The aim is to find the share of O replaced by Te at which the lattice parameter a of Li2O (antifluorite) equals 5.1553 Å to within 0.0900 Å. Calculations were performed with PBEsol in Quantum ESPRESSO 7.5. Calculations are available only at 0, 25, 75 and 100 %.

A first run was made at 0 %. It gives 4.5749 Å.

An end setting was used first and its value is too low. Only one side is left to search, and 25 % comes next, with 5.1547 Å. This meets the target within the tolerance, so the search terminates.